**Matching a target density in Ta4Co2WMo (P4/mmm) through the biaxial strain in the (110) plane**

To find the biaxial strain in the (110) plane at which the density of Ta4Co2WMo (P4/mmm) comes to 14.59 g/cm³ (within 0.01 g/cm³), I ran EAM calculations in LAMMPS. The available runs are at 0, +0.75, +1.5 and +2.25 %, and computing at any other setting was not possible.

I began at 0 % and got 14.64 g/cm³. Given that stretching a crystal usually lowers its density and that the result is too high, +1.5 % is next. That run returned 14.55 g/cm³.

Based on a straight line through the previous two runs, about +0.83 % should do it. Running at +0.75 %, the nearest option, gives 14.59 g/cm³. Close enough: the result is within tolerance, and three runs were needed in total.